The question addressed by these HSE06 calculations in VASP is at which biaxial strain in the (100) plane the minimum direct gap of Al2Cu2TeS3 (C2) equals 2.318 eV, within a tolerance of 0.006 eV. All crystals were first relaxed with r2SCAN, and the calculations were then performed on the relaxed structures. Runs can be performed at 0, +0.75, +1.5 and +2.25 %, and at no settings in between.

We start at 0 %, where the calculation yields 2.400 eV. The opening run sat at one end of the available settings, and the value it produced was too high. The remaining candidates all lie on one side, so +0.75 % comes next. Its result is 2.363 eV.

According to a straight line through the previous two runs, the target lies at about +1.66 %. At +1.5 %, the setting closest to this, the calculation gives 2.330 eV. The direction was correct, but the step fell short. Continuing to +2.25 % gives 2.301 eV. Both neighbouring settings, +1.5 % and +2.25 %, miss the tolerance, although the target of 2.318 eV lies between their results. The search therefore reports +1.5 % as the closest, with 2.330 eV. Interpolating linearly between the two results gives an estimate of about +1.81 %.